## Crystals that contain cadmium: which one has the wanted effective electron mass

The question is which of 10 crystals that contain cadmium has an effective electron mass of 0.137 mₑ, within 0.009 mₑ. The effective electron mass is calculated with EV93 in VASP, one candidate at a time. Geometries were taken from an r2SCAN relaxation done beforehand. The following values of the band gap were calculated earlier. There is one per candidate.

| candidate | band gap (eV) |
|---|---|
| ZnCd4Te3Se2 (R3m) | 0.879 |
| Mg2CdSeS2 (Cmc2_1) | 3.130 |
| CdHg2SeS2 (Cmc2_1) | 0.480 |
| GaIn3Cd2O8 (R-3m) | 1.565 |
| Cd4HgTe3Se2 (R3m) | 0.487 |
| Zn2CdHgSe4 (R3m) | 0.684 |
| MgCd4Te3Se2 (R3m) | 0.921 |
| MgCdSnS3 (P3m1) | 0.915 |
| Zn2CdHgS4 (R3m) | 1.275 |
| La2CdSiO6 (R-3) | 4.024 |

The choice of candidate relies on earlier results for crystals that contain cadmium. In those results, the effective electron mass is mostly larger where the band gap is larger. The first crystal tried is ZnCd4Te3Se2, with an effective electron mass of 0.115 mₑ. The result is below the target. The next candidate should have a larger band gap. That is MgCd4Te3Se2, at 0.921 eV, which gives 0.133 mₑ. This matches the target of 0.137 mₑ within the tolerance. The search ends with this crystal.